### Searching among crystals of two elements for a crystal with a chosen effective electron mass

This search looks among 12 crystals of two elements for an effective electron mass of 0.264 mₑ within 0.020 mₑ. Each candidate is calculated in turn with rSCAN in VASP 6.6.1.

Listed here is minimum direct gap for the candidates, as found in earlier calculations.

```
candidate          minimum direct gap (eV)
CaSe (rock salt)                      3.42
RbO (Immm)                            2.35
GaAs (wurtzite)                       0.89
BaSe (rock salt)                      2.56
Sn3N4 (P6_3/m)                        0.55
Si3N4 (P6_3/m)                        5.21
BN (wurtzite)                         8.99
BaCl2 (fluorite)                      6.07
InP (zinc blende)                     1.02
Au2S (Pn-3m)                          2.44
Ge3N4 (P6_3/m)                        2.64
SiO2 (I-42d)                          6.55
```

In earlier results for crystals of two elements, minimum direct gap and effective electron mass mostly rise together: a larger minimum direct gap goes with a larger effective electron mass. This guides the choice.

The search begins with InP, which gives 0.074 mₑ. Since the result is too low, Ge3N4 is chosen next for its larger minimum direct gap of 2.64 eV, and it gives 0.257 mₑ. Being within the tolerance, this crystal concludes the search.